**The biaxial strain in its plane at which MoTeSe (single layer) reaches the wanted mean nearest-neighbour distance**

The question was which biaxial strain in its plane brings the mean nearest-neighbour distance of MoTeSe (single layer) to 2.630 Å, give or take 0.001 Å. I answered it with PBE runs in CP2K 2026.2. Keep in mind that the settings are limited to 0, +1.2, +2.4 and +3.6 %.

I started at 0 %. That gave 2.614 Å.
So far the value is too low. Since stretching a crystal usually moves its atoms apart, the next setting should be +2.4 %. It gives 2.630 Å.
This lies within the tolerance of the target. The search took two runs.